Runs with PET-OMat-S+D3(BJ) in UPET determine the biaxial strain in the (001) plane at which AsSI (Pnma) has a density of 4.857 g/cm³, within 0.010 g/cm³. Only the settings -2, -1, 0, +1 and +2 % are available for this search.

The first run, at +1 %, gives 4.809 g/cm³.

The value so far is too low. Since stretching a crystal usually lowers its density, the search moves to 0 %, which gives 4.852 g/cm³. With this result inside the tolerance, the search concludes after two runs.